# Density of Cu6Pt (R-3m) as a function of biaxial strain in the (0001) plane

The task is to locate the biaxial strain in the (0001) plane for which the density of Cu6Pt (R-3m) equals 11.15 g/cm³, with a tolerance of 0.02 g/cm³. All runs use PET-OMat-S in UPET 0.3.1. Calculations are available only at -3, -2, -1 and 0 %, so the question can be answered only for these settings.

At 0 %, the initial calculation yields 10.88 g/cm³. Given that stretching a crystal usually lowers its density, and that the present value is too low, the setting -1 % follows. Its result is 11.01 g/cm³.

Drawing a straight line through the two most recent results puts the target near -2.1 %. The closest setting that can be used, -2 %, yields 11.14 g/cm³. After three runs, the setting -2 % yields 11.14 g/cm³, which meets the target of 11.15 g/cm³.